The aim is to identify, among 14 crystals of the CsCl type, one whose band gap equals 4.2 eV within 0.2 eV. Each candidate is calculated separately in the unnamed code using HSE06.

The mean atomic mass of each candidate is already known and is listed below.

```
candidate  mean atomic mass (u)
CaS                       36.07
AgF                       63.43
MgO                       20.15
SnTe                     123.16
RbCl                      60.46
AgBr                      93.89
LiCl                      21.20
BaTe                     132.47
NaI                       74.95
RbBr                      82.69
KI                        83.00
KCl                       37.27
PbSe                     143.09
CsCl                      84.18
```

For crystals of the CsCl type, previous results show a tendency for the band gap to be smaller where the mean atomic mass is higher. This is used to guide the search.

AgF is taken as the starting candidate, and its band gap is found to be 1.4 eV.

Too low. The search turns to MgO, whose mean atomic mass of 20.15 u is lower, and finds 4.2 eV.

This is close enough to the target of 4.2 eV, and the search concludes with this crystal after two runs.